Using r2SCAN in VASP 6.6.1, we look for the share of S replaced by O at which SnS2 (Fd-3m) reaches a formation energy of -0.583 eV/atom, allowing 0.050 eV/atom either way. The available settings are 0, 12.5, 50, 75 and 100 %, and no others can be run.

Starting at 0 %, we get -0.496 eV/atom. With the first run at one end of the range and its value too high, the remaining choices all lie on one side. Running 12.5 % gives -0.612 eV/atom. This falls inside the tolerance, so the search is finished.